For PbSe (rock salt), we look for the biaxial strain in the (110) plane at which the volume per atom equals 28.878 Å³ to within 0.090 Å³. Each run uses PBEsol in the unnamed plane-wave code. We can run the calculation at -2.4, -1.2, 0, +1.2 and +2.4 %, but not at any other setting.

Starting from 0 %, the calculation returns 28.395 Å³.

So far the result is too low. It is known that stretching a crystal usually gives it more volume. This points to +2.4 % as the next setting, which yields 29.261 Å³.

A straight line through the last two runs reaches the target at about +1.3 %. The nearest available setting is +1.2 %, which gives 28.826 Å³.

That meets the target of 28.878 Å³ within the tolerance. The search ends after three runs.

Every run described above appears in the following table, in order of execution.

```
strain (%)  volume per atom (Å³)
0                         28.395
2.4                       29.261
1.2                       28.826
```